**Selecting among crystals of four elements a crystal with a chosen Debye temperature**

We wish to identify which of 8 crystals of four elements comes within 10.00 K of a Debye temperature of 573.08 K. Each candidate is calculated separately in SevenNet with SevenNet-0. The following table gives the mean nearest-neighbour distance for every candidate. These values were obtained in earlier calculations.

| candidate | structure | mean nearest-neighbour distance (Å) |
|---|---|---|
| LaLuCu2O4 | C2/m | 1.9491 |
| HfTiPb2O6 | P4mm | 2.0611 |
| MgZnSi2O6 | R3 | 1.8273 |
| Mg2Zn3CdO6 | P31m | 2.0078 |
| Si6GeSnC6 | R3m | 1.9450 |
| MgZnCd2Se4 | R3m | 2.5806 |
| PtPb3Te2Se2 | Pm | 2.7838 |
| LuGaAg2O4 | C2/m | 2.0798 |

It helps to know a trend seen in earlier results for crystals of four elements: a larger mean nearest-neighbour distance usually comes with a lower Debye temperature. We rely on this trend when picking candidates. We begin with Mg2Zn3CdO6. Its Debye temperature comes out as 399.76 K. The result falls short of the target. Following the rule of thumb, we move to a smaller mean nearest-neighbour distance and calculate MgZnSi2O6, whose mean nearest-neighbour distance is 1.8273 Å. The result is 709.87 K. A linear estimate from the last two results suggests a mean nearest-neighbour distance of roughly 1.9069 Å. Among those left, Si6GeSnC6 is the nearest, at 1.9450 Å. Its result is 577.44 K. This crystal therefore meets the target of 573.08 K, and the search is complete. It took three runs.